## A crystal with the wanted substitution energy among point defects in crystals that contain silicon

Which of the 11 point defects in crystals that contain silicon has a substitution energy of 0.8 eV, give or take 0.2 eV? I checked one candidate at a time with PBE calculations in VASP.

Earlier calculations already give the change in volume per atom of every candidate, listed below.

```
candidate      crystal structure                      defect  change in volume (%)
Na2AlInSi4O12                 C2  Li-doped, cell of 40 atoms                  -0.8
Si5GeC4                       Cm  Bi-doped, cell of 30 atoms                   4.5
LaFeSi                    P4/nmm  Ni-doped, cell of 24 atoms                   0.0
HfSi4C5                      I-4   B-doped, cell of 40 atoms                   1.1
TiSiC2                      P3m1  Bi-doped, cell of 48 atoms                   2.7
TiSi2                       Cmcm  Ta-doped, cell of 30 atoms                   0.4
Si9Ge                        I-4  As-doped, cell of 40 atoms                  -0.3
Pt4SiGe                     C2/m  Sb-doped, cell of 24 atoms                   3.4
Si4GeSn3                   P-43m  Sb-doped, cell of 32 atoms                   2.1
SiGe2Sn3N8                  Imm2  Ga-doped, cell of 28 atoms                   0.4
SiSn3O8                     Cmmm   N-doped, cell of 24 atoms                   1.0
```

To choose, I relied on what earlier results show for point defects in crystals that contain silicon: where the change in volume per atom is larger, the substitution energy is mostly higher too.

Starting with Li-doped Na2AlInSi4O12, I got a substitution energy of -0.2 eV.

Since the result was too low, I moved to a crystal with a larger change in volume per atom, Ni-doped LaFeSi (0.0 %), and got -0.5 eV.

Contrary to the rule of thumb, Ni-doped LaFeSi ended up further from the target, so other things besides the change in volume per atom matter too. With the result too low, B-doped HfSi4C5 came next because of its larger change in volume per atom (1.1 %). It gave 1.8 eV.

To bring the value down, I chose Ta-doped TiSi2, with a smaller change in volume per atom of 0.4 %, and it gave 0.7 eV.

That puts it within the tolerance, so I stopped the search with this crystal.